# Finding the thickness of a film with (10-10) faces that gives Ru (hcp) a chosen mean nearest-neighbour distance

Here the thickness of a film with (10-10) faces serves as the setting to be tuned. The goal is a mean nearest-neighbour distance of 2.586 Å for Ru (hcp), within 0.002 Å, as calculated with PET-OMat-S in UPET. The search is restricted to 4.6, 7, 9.3 and 11.6 Å, since runs are possible at these settings alone.

At 7 Å, the result is 2.617 Å. The value exceeds the target. A second setting, 11.6 Å, is tried to see how the result responds. It gives 2.634 Å. This step went in the wrong direction. A run at 4.6 Å, on the other side, yields 2.585 Å. This value is within the tolerance. The search ends after three runs.